Which of 14 crystals of space group C2/m had a linear thermal expansion coefficient at 300 K of 17.2 ×10⁻⁶/K, within 0.5 ×10⁻⁶/K? To find out, we calculated the linear thermal expansion coefficient at 300 K of one candidate at a time, using PBEsol in VASP. The following table shows the Debye temperature for each candidate, taken from earlier calculations.

\begin{tabular}{lr}
\hline
candidate & elastic Debye temperature (K) \\
\hline
Ga2InCu3O6 & 422 \\
La4SeSO4 & 357 \\
TaAs2 & 401 \\
YTlTeS & 209 \\
Ca2MgC3N6 & 441 \\
Sc2Si2O7 & 682 \\
Al2O3 & 839 \\
CaMg2C3N6 & 487 \\
Mg3Sb2 & 244 \\
Ga2O3 & 533 \\
ScAlN2 & 703 \\
TaSb2 & 321 \\
TaP2 & 492 \\
Na2LiRh3O6 & 497 \\
\hline
\end{tabular}

Our choice was guided by earlier results for crystals of space group C2/m. In those, a higher Debye temperature had mostly come with a smaller linear thermal expansion coefficient at 300 K.

1. Our first calculation was for Ga2InCu3O6, which gave 5.8 ×10⁻⁶/K.
2. Since the value was too low, the next candidate needed a lower Debye temperature. We took Mg3Sb2 (244 K), which gave 16.9 ×10⁻⁶/K.

Its result fell within the tolerance of the target, and we ended the search after two runs.